### A search over biaxial strain in the (0001) plane for a chosen volume per atom of ZnS (wurtzite)

The aim was to find the biaxial strain in the (0001) plane at which the volume per atom of ZnS (wurtzite) reached 20.027 Å³, within 0.040 Å³. This was done with PBEsol calculations in GPAW 26.7.0. Runs were possible at 0, +1, +2 and +3 % and at no intermediate or further settings.

At 0 %, the first run gave 19.207 Å³. The result up to this point had been too low. As stretching a crystal usually gives it more volume, +1 % lay on the side that should correct this, and it gave 19.473 Å³.

A linear estimate from the last two runs put the target at about +3.1 %, so the next run was made at the nearest available setting, +3 %. It gave 20.009 Å³. This met the target within the tolerance, which concluded the search.